**In search of the right biaxial strain in the (001) plane: the volume per atom of Ti3Sn (Cu3Au type)**

Using r2SCAN in the unnamed code, I looked for the biaxial strain in the (001) plane at which the volume per atom of Ti3Sn (Cu3Au type) equals 17.86 Å³ to within 0.01 Å³. I could only run the calculations at -1.6, -0.8, 0, +0.8 and +1.6 %, so the answer has to come from those settings.

I started at +0.8 % and got 18.00 Å³.
So far the value was too high. It is well established that stretching a crystal usually gives it more volume, so the next setting to try was -0.8 %, and it gave 17.86 Å³.
Since this is within the tolerance, there was no need for another run.